### Screening crystals of four elements for a chosen value of the effective electron mass

Here the search runs over 10 crystals of four elements, seeking an effective electron mass of 0.7 mₑ within 0.1 mₑ. We compute one candidate at a time, with PBE+U in VASP 6.6.1. Structural relaxation was carried out earlier with PBE and not repeated for these calculations.

We already have the minimum direct gap for each candidate from previous calculations:

```
candidate   structure  minimum direct gap (eV)
La2ScAlO6      P4/mmm                    2.942
Zn6Hg2SeS7       P3m1                    0.848
Ba2SrHf3O9     P4/mmm                    3.886
ZrHf2SiO8          P2                    3.697
ZrHf2TiO8          P2                    3.257
SrHfAl2O6        Imm2                    4.032
SrAl2SnO6        Imm2                    1.276
Ba3HfTi2O9       P4mm                    2.445
HfTiMn2O6          R3                    2.845
ZrHf2GeO8          P2                    3.663
```

The choice is guided by what earlier results show for crystals of four elements, namely that a larger minimum direct gap mostly comes with a larger effective electron mass.

The first candidate is SrHfAl2O6, with an effective electron mass of 1.2 mₑ. Too high. The next candidate, ZrHf2TiO8, has a smaller minimum direct gap (3.257 eV) and gives 0.9 mₑ. The linear estimate from the last two results places the target near a minimum direct gap of 2.740 eV. The closest remaining candidate is HfTiMn2O6, at 2.845 eV, which yields 2.4 mₑ. The result for HfTiMn2O6 runs against the guide and away from the target, which shows that the minimum direct gap alone does not settle the matter. The search continues. To bring the value down, we pick SrAl2SnO6, whose minimum direct gap of 1.276 eV is smaller. This yields 0.3 mₑ. The value is below the target, so we turn to a crystal with a larger minimum direct gap. For Ba3HfTi2O9, at 2.445 eV, the result is 0.8 mₑ. This result is within the tolerance of the target value, so the search stops, having needed five runs.